Locating the biaxial strain in the (0001) plane at which CuCl (wurtzite) attains a target volume per atom

For CuCl (wurtzite), the biaxial strain in the (0001) plane required for a volume per atom of 18.915 Å³ within 0.050 Å³ is located by successive PBEsol runs in VASP. Calculations are available only at the following settings: -3, -1.5, 0, +1.5 and +3 %.

The search starts at 0 %, giving 18.549 Å³. The current value is too low. Since stretching a crystal usually gives it more volume, the next run uses +1.5 % and gives 18.797 Å³. The step went the right way but fell short. A run further on, at +3 %, yields 19.068 Å³. No setting meets the tolerance. The target of 18.915 Å³ lies between the results for +1.5 % and +3 %, which are neighbouring settings, but neither result is close enough. The closest is +1.5 %, at 18.797 Å³. Linear interpolation between the two places the target at about +2.2 %.